We seek, among 12 crystals of space group R3, a crystal with a mean nearest-neighbour distance of 1.943 Å to within 0.005 Å. Each candidate is calculated in turn with PBE, using GPAW 26.7.0.

What is known in advance is the mean atomic mass of each candidate, set out below.

| candidate | mean atomic mass (u) |
|---|---|
| Zn2GeSnO6 | 41.81 |
| MgTi2GeO6 | 28.87 |
| MgHf2ZnO6 | 54.27 |
| MgTi2CoO6 | 27.50 |
| AlGaIn2Se6 | 80.02 |
| HfZn2SnO6 | 52.40 |
| Sc2AlBiO6 | 42.19 |
| CrFe3O6 | 31.55 |
| TiIn3O6 | 48.83 |
| AlIn3O6 | 46.74 |
| Zr2FeCuO6 | 39.78 |
| Ti2CdGeO6 | 37.68 |

For crystals of space group R3, earlier results suggest a simple guide: a higher mean atomic mass usually comes with a larger mean nearest-neighbour distance. The choice of candidates follows this rule.

For the first candidate, HfZn2SnO6, the mean nearest-neighbour distance is found to be 2.018 Å.

To bring the result down, a crystal with a lower mean atomic mass is chosen, namely AlIn3O6 at 46.74 u, and it yields 2.018 Å.

Since the result exceeds the target, we turn to a lower mean atomic mass and take Zr2FeCuO6, with 39.78 u, which gives 2.043 Å.

The result for Zr2FeCuO6 has moved away from the target, against the rule of thumb, so the mean atomic mass cannot be all that counts. The search nevertheless goes on. Since the result exceeds the target, we turn to a lower mean atomic mass and take MgTi2GeO6, with 28.87 u, which gives 1.946 Å.

This meets the target 1.943 Å within the tolerance, and the search among the crystals concludes after four runs.